This section looks among 11 crystals that contain caesium for one whose volume per atom lies within 1.0 Å³ of 24.2 Å³. Each candidate was calculated in turn with PBE in GPAW 26.7.0. For all candidates the mean atomic mass is known beforehand, as shown here.

```
candidate           structure  mean atomic mass (u)
CsRbAu2               Heusler                153.08
Cs3KAg2As2                 Pm                100.43
CsGaS2                   C2/c                 66.69
CsRbSiF6                F-43m                 40.05
CsP2              cubic Laves                 64.95
Cs2Rb2Se3S3                Cm                 76.98
CsBa2Br5               I4/mcm                100.89
CsSrF3       cubic perovskite                 55.50
Cs2ScInI6               Fm-3m                118.70
CsSrI3                     P1                120.25
Cs2CuF4                I4/mmm                 57.91
```

The choice was guided by earlier results for crystals that contain caesium, in which a higher mean atomic mass mostly came with a larger volume per atom.

I began with CsRbSiF6, which gave 19.4 Å³. The value was too low. CsSrF3 has a higher mean atomic mass (55.50 u) and gave 22.5 Å³. I estimated the required mean atomic mass at about 63.97 u with a straight line through the last two points. CsP2, at 64.95 u, was the closest match left and gave 24.4 Å³. That places the crystal within the tolerance, and the search among the candidates ended there.